The aim is to find the strain along [0001] under uniaxial stress at which the transverse strain of Si3N4 (P6_3/m) equals −0.201 % to within 0.040 %. Calculations were performed with PBEsol in the unnamed code. The computed settings are restricted to -2, -1, +1 and +2 %.

The first run, at +2 %, gives −0.383 %. The result is too low. The side of the next step is fixed by the fact that a crystal that is stretched in one direction usually shrinks across it, and the run at −1 % gave 0.189 %. The last two results, connected by a straight line, meet the target at about +1.0 %. At +1 %, the closest available setting, the result is −0.191 %. The deviation from the target of −0.201 % is within the tolerance, and the search ends after three runs.